The pressure at which Sr2TaSnO6 (P4/mmm) reaches a desired density

We look for the pressure that brings the density of Sr2TaSnO6 (P4/mmm) to 6.93 g/cm³, within 0.01 g/cm³, using MACE-MPA-0 calculations in MACE 0.3.16. We can compute the crystal only at 0, 1.5, 3 and 4.5 GPa.

The first run, at 0 GPa, gives 6.83 g/cm³. So far the result is too low, and physics points the way: pressure raises the density. The search therefore tries 1.5 GPa and obtains 6.93 g/cm³. This one is within the tolerance, and the search finishes.